## Searching crystals with the zinc-blende structure for a wanted Young's modulus

We search 13 crystals with the zinc-blende structure for a Young's modulus of 24 GPa, within 3 GPa, calculating one candidate after another with CHGNet 0.3.0 as implemented in the chgnet package.

Earlier calculations give the mean nearest-neighbour distance of each candidate, as listed below.

| candidate | mean nearest-neighbour distance (Å) |
|---|---|
| CdTe | 2.87 |
| HgSe | 2.72 |
| InP | 2.58 |
| GeC | 1.99 |
| GaSb | 2.69 |
| AlAs | 2.48 |
| SiSn | 2.62 |
| TlAs | 2.74 |
| InAs | 2.68 |
| CdS | 2.57 |
| ZnS | 2.36 |
| SiC | 1.90 |
| BAs | 2.10 |

Earlier results for crystals with the zinc-blende structure show that those with a larger mean nearest-neighbour distance mostly have a lower Young's modulus, which helps guide the choice here.

1. First up is GaSb, which gives 15 GPa.
2. Since the result is below the target, the next candidate should have a smaller mean nearest-neighbour distance. We pick SiSn (2.62 Å), which gives 36 GPa.
3. A linear estimate from the last two results points to a mean nearest-neighbour distance near 2.66 Å. The nearest remaining candidate is InAs, at 2.68 Å, which yields 25 GPa.

That makes it the crystal the search was after, and it ends after three runs.